This search looks for the strain along [0001] under uniaxial stress at which Zn (hcp) has a minimum optical phonon frequency of 79.57 cm⁻¹, within 0.20 cm⁻¹. Each run uses PBEsol in the unnamed plane-wave code. Runs are available only at -2, -1, 0, +1 and +2 %.

The search starts at 0 %. The result is 76.96 cm⁻¹.

The value is below the target. The direction is not yet known. A second run at -1 % gives 79.56 cm⁻¹.

This value lies close enough to the target of 79.57 cm⁻¹. The search is complete.